## In search of the right pressure: the density of LaYGa2O6 (P4/mmm)

Calculations with SevenNet-l3i5, performed in SevenNet, are used to locate the pressure at which LaYGa2O6 (P4/mmm) has a density of 6.711 g/cm³, within 0.020 g/cm³. Within this study, a crystal can be computed at 0, 3, 6 and 12 GPa only.

Starting at 0 GPa gives a value of 6.611 g/cm³. It is well established that pressure raises the density. As the current result was too low, the setting 3 GPa was the sensible next choice, and it returned 6.717 g/cm³. The result falls within the tolerance, which concludes the search.